The runs below search for the pressure that gives SiO2 (I-42d) an elastic constant C44 of 27.26 GPa, allowing 1.00 GPa either way. They were done with PBEsol in Quantum ESPRESSO 7.5. Calculations exist at 0, 2, 4 and 8 GPa. Settings in between were not run.

The first setting tried is 0 GPa, and the result is 21.47 GPa. The first run used a setting at one end of the available range, and its value came out too low. Only settings on one side of it remain, so the next run uses 2 GPa. It gives 22.98 GPa. Following a straight line through the two most recent runs, the target would be met at roughly 7.7 GPa. At 8 GPa, the nearest setting, the result is 41.90 GPa. The last two runs define a straight line that meets the target at about 3.4 GPa. The nearest setting available is 4 GPa, where the calculation gives 26.75 GPa. This is within the tolerance, so the search ends at 4 GPa with 26.75 GPa, after four runs in total.

The following table gives each of these runs in turn, in the same order as they were carried out.

\begin{tabular}{lr}
\hline
pressure (GPa) & C44 (GPa) \\
\hline
0 & 21.47 \\
2 & 22.98 \\
8 & 41.90 \\
4 & 26.75 \\
\hline
\end{tabular}